**Search among crystals of space group R3m for a target volume per atom**

Among 14 crystals of space group R3m, I searched for one whose volume per atom equals 13.80 Å³ to within 0.50 Å³, using vdW-DF-cx calculations in SIESTA, one candidate at a time.

For all candidates, the mean atomic mass is known beforehand. The values are listed below.

| candidate | mean atomic mass (u) |
|---|---|
| WTeS | 114.5 |
| SrCaNF | 40.2 |
| In2AsP | 83.9 |
| SrTiNi2As2 | 67.1 |
| TaSiC2 | 58.3 |
| In2AsN | 79.6 |
| Si3GeSnC3 | 39.0 |
| Zn3Cd5Se7S | 83.9 |
| ZnSiAsP | 49.8 |
| SiSn3C | 79.2 |
| In2SbN | 91.4 |
| Mg2Zn3Te4Se | 83.4 |
| HfSi3SnC3 | 52.2 |
| BiSbSe3 | 113.5 |

Earlier results for crystals of space group R3m show that those with a higher mean atomic mass mostly have a larger volume per atom. I used this to guide the choice of the next candidate.

The first candidate is Zn3Cd5Se7S, whose volume per atom comes out as 26.47 Å³. To bring the result down, I turned to SrCaNF, which has a lower mean atomic mass of 40.2 u. Its result is 16.99 Å³. Since the result exceeds the target, the next candidate has a lower mean atomic mass. I took Si3GeSnC3 (39.0 u) and obtained 14.27 Å³. With this result, the crystal meets the target value 13.80 Å³, and no further candidates were needed.